We now seek, among 11 sheets that contain zirconium, a crystal with a minimum direct gap of 1.34 eV, allowing 0.04 eV. The minimum direct gap is obtained with r2SCAN+D3(BJ) in the unnamed plane-wave code for one candidate after another. For each candidate, the mean nearest-neighbour distance is already known from previous calculations, and the table below gathers them.

```json
[
  {"candidate": "Zr2Hf3SeS9", "form": "2 layers", "mean nearest-neighbour distance (Å)": 2.5528},
  {"candidate": "ZrSnS4", "form": "3 layers", "mean nearest-neighbour distance (Å)": 2.5542},
  {"candidate": "ZrHf2Te2S4", "form": "single layer", "mean nearest-neighbour distance (Å)": 2.6167},
  {"candidate": "ZrHf2TiS8", "form": "3 layers", "mean nearest-neighbour distance (Å)": 2.4960},
  {"candidate": "Zr2TiSnN4Cl4", "form": "3 layers", "mean nearest-neighbour distance (Å)": 2.1986},
  {"candidate": "ZrHf2Se4S2", "form": "2 layers", "mean nearest-neighbour distance (Å)": 2.5990},
  {"candidate": "ZrTiP2Cl2", "form": "single layer", "mean nearest-neighbour distance (Å)": 2.4839},
  {"candidate": "Zr3TiSe8", "form": "single layer", "mean nearest-neighbour distance (Å)": 2.5599},
  {"candidate": "ZrHfSn2S8", "form": "2 layers", "mean nearest-neighbour distance (Å)": 2.5404},
  {"candidate": "ZrHfTeS3", "form": "single layer", "mean nearest-neighbour distance (Å)": 2.6008},
  {"candidate": "ZrHfS4", "form": "3 layers", "mean nearest-neighbour distance (Å)": 2.5447}
]
```

The choice is guided by what earlier results show for sheets that contain zirconium: a larger mean nearest-neighbour distance usually comes with a smaller minimum direct gap.

1. First we calculate ZrHfS4, which gives 1.45 eV.
2. The result lies above the target. We therefore turn to a crystal with a larger mean nearest-neighbour distance, namely ZrSnS4 (2.5542 Å), and obtain 1.23 eV.
3. This is too low, so the next candidate should have a smaller mean nearest-neighbour distance: Zr2Hf3SeS9, with a mean nearest-neighbour distance of 2.5528 Å. It gives 1.32 eV.

Since the result is within the tolerance, the search has found its crystal.